Which biaxial strain in the (010) plane gives MgGeN2 (P2_1/c) the volume per atom we want?

Calculations with PBE, run in SIESTA 5.4.2, are used here to find the biaxial strain in the (010) plane that brings the volume per atom of MgGeN2 (P2_1/c) to 13.301 Å³ within 0.030 Å³. Here the choice is restricted: a run can be set up at -2, -1, 0, +1 and +2 %, but nowhere else.

Starting at 0 %, the calculation gives 13.005 Å³.

It is well established that stretching a crystal usually gives it more volume. Given that the current value is too low, +1 % is the natural next choice, and it yields 13.143 Å³.

By a linear estimate from the last two runs, the target lies near +2.1 %. The run at +2 %, the nearest setting available, gives 13.281 Å³.

This lands close enough to the target of 13.301 Å³, and the search stops there.